### Pressure required for a target lattice parameter a in HfTiSiSnO8 (I-4m2)

The question is which pressure brings the lattice parameter a of HfTiSiSnO8 (I-4m2) to 6.50 Å, with a tolerance of 0.01 Å. It is answered with SevenNet-0 calculations in SevenNet 0.13.0. Results can be obtained for 0, 4, 8, 12 and 16 GPa, and for no setting in between or beyond.

Starting at 0 GPa, the result is 6.58 Å.

The last result is too high. Given that pressure usually shortens the lattice parameters, the search moves to 8 GPa. This setting yields 6.50 Å.

This is within the tolerance, and the search ends here.